**The band gap of Ge4SnTe2S3 (R3m) as a function of biaxial strain in the (0001) plane**

Our task is to find the biaxial strain in the (0001) plane that brings the band gap of Ge4SnTe2S3 (R3m) to 0.632 eV, within 0.010 eV. Each trial is a calculation with TPSS, run in VASP 6.6.1. The crystal structures were relaxed beforehand with r2SCAN, a different method from the one used for these values. The available settings are limited to 0, +0.8, +1.6 and +2.4 %. Other settings cannot be computed.

A first calculation at 0 % gives 0.359 eV. The opening run, at one extreme of the settings, fell short of the target. Because of this, only settings on one side are left. We try +0.8 % next and obtain 0.459 eV.

From the last two points, a straight line predicts the target at roughly +2.18 %. At +2.4 %, the nearest available setting, we get 0.626 eV. That value is near enough to the target, so we stop after three runs.